Which biaxial strain in the (0001) plane brings the density of AlTlSeS (R3m) to 6.16 g/cm³, within 0.01 g/cm³? Calculations with r2SCAN, carried out in VASP, settle this. The settings open to calculation are 0, +0.75, +1.5 and +2.25 %.

Starting at 0 %, we obtain 6.35 g/cm³. The value so far is too high. It is known that stretching a crystal usually lowers its density. The next setting is therefore +1.5 %, on the side this points to. It gives 6.22 g/cm³.

A linear estimate from the last two runs puts the target near +2.19 %. We run at +2.25 %, the closest available setting, and obtain 6.16 g/cm³. With this result the target is met within the tolerance. In total the search took three runs.